**Identifying a crystal with a given elastic constant C44 among crystals of space group F-43m**

Among 9 crystals of space group F-43m, the crystal with an elastic constant C44 of 28 GPa, within 2 GPa, was searched for by calculating candidates individually with SevenNet-l3i5 in SevenNet. The table below gives the volume per atom of every candidate as known from previous calculations.

```
candidate  volume per atom (Å³)
HfSiO4                     23.4
VFeNiGe                    11.9
ZnGa4CdO8                  11.4
Cd4SiSnO8                  13.4
ZnAl4CdO8                  10.3
Cu4SiSnO8                  10.7
ZrSiO4                     24.1
ZnIn4CdO8                  13.9
HfCo4Mo                    12.8
```

The selection relied on a trend seen in earlier results for crystals of space group F-43m, in which a larger volume per atom usually accompanies a lower elastic constant C44.

1. Cu4SiSnO8 was calculated first, with an elastic constant C44 of 40 GPa.
2. To lower the value, a candidate with a larger volume per atom was selected. HfCo4Mo, with 12.8 Å³, gave 87 GPa.
3. Against expectation, HfCo4Mo took the value further from the target. The volume per atom therefore does not determine the outcome on its own, and the search proceeded. With the result above the target, the search moved to HfSiO4, whose volume per atom is larger at 23.4 Å³, and obtained 29 GPa.

This crystal thus satisfies the target of 28 GPa and concludes the search.